The task: find the strain along [001] under uniaxial stress that gives Mn2ZnS3 (Immm) a density of 4.77 g/cm³, within 0.01 g/cm³. We use PBEsol in the unnamed code. Only the settings 0, +1.5, +3 and +4.5 % are available for a run, and the search stays within them.

Starting at 0 %, we find 4.85 g/cm³. At this point the value is too high. The next run uses +1.5 %, because stretching a crystal usually lowers its density, and it gives 4.81 g/cm³. The last two runs, joined by a straight line, point to about +3.0 %. At +3 %, the nearest available setting, we find 4.77 g/cm³. This meets the target of 4.77 g/cm³ within the tolerance, after three runs in total.